Searching crystals that contain copper for a target mean nearest-neighbour distance

The task is to find a crystal with a mean nearest-neighbour distance of 2.79 Å, within 0.03 Å, among 10 crystals that contain copper. Calculations run one by one with PBE in the unnamed plane-wave code.

The table lists the mean atomic mass of all candidates, known beforehand.

```
candidate    structure  mean atomic mass (u)
Cs2AlCuBr6       Fm-3m                    84
NiCu3Ag2Sn2        R3m                    88
Sc3GaCu2O8        R-3m                    33
ZrCuSi2         P4/nmm                    53
CuPd5Sn6         P-3m1                   109
TaCu3S4          P-43m                    62
Cu2SiP2           Pmmm                    43
CuAu4             R-3m                   170
GaCuO2            P3m1                    41
Sc2Al3CuO8          P1                    26
```

Known trend for crystals that contain copper: mean atomic mass and mean nearest-neighbour distance mostly rise together. The choice of candidates follows this. Starting candidate: Sc3GaCu2O8, with 2.04 Å. Too low. So the next pick has a higher mean atomic mass. CuPd5Sn6, with 109 u, gives 2.74 Å. The result is below the target. CuAu4 has a higher mean atomic mass (170 u) and is tried next. It gives 2.78 Å. This is the crystal that was looked for. The search ends here.